The question is which of 16 crystals that contain magnesium has an effective electron mass of 0.188 mₑ, within 0.020 mₑ. The effective electron mass is calculated with PBEsol in SIESTA, one candidate at a time. The structures used here come from an earlier relaxation with PBE. Previously calculated values of the minimum direct gap are shown below. Each row is one candidate.

```
candidate           minimum direct gap (eV)
MgZnSiGeO6 (R3)                        3.41
SrMgSO (R3m)                           2.15
MgZnW2O8 (P2)                          3.02
MgZn4Te4Se (Imm2)                      1.25
BaSrMg4Bi4 (P-3m1)                     0.40
Mg5Zn2O7 (I4/mmm)                      3.13
MgHfSi2O7 (C2)                         4.72
Mg5ZnO6 (P31m)                         2.79
Mg2SiSnAs4 (C2)                        0.82
Mg2ZnHgO4 (Amm2)                       0.70
MgZn4GeO6 (P3m1)                       1.09
Mg2Zn3SeS4 (R3m)                       1.80
MgZnCd2Se4 (Pm)                        1.02
Mg3ZnSi2O8 (R-3m)                      3.45
Mg2SiSnP4 (C2)                         1.55
Mg4SiGe3N8 (P1)                        2.57
```

Candidates are chosen with one trend in mind. In earlier results for crystals that contain magnesium, those with a larger minimum direct gap mostly show a larger effective electron mass. First, Mg3ZnSi2O8 is calculated. It gives 0.333 mₑ. The value is too high. The next crystal, MgZnW2O8, has a smaller minimum direct gap of 3.02 eV. The result is 1.633 mₑ. The result for MgZnW2O8 moved away from the target, against the rule of thumb. So the minimum direct gap is not all that counts. The search goes on. Since we are above the target, we move to a smaller minimum direct gap. The candidate is Mg2ZnHgO4 (0.70 eV), and it gives 0.201 mₑ. This crystal is the one that was searched for.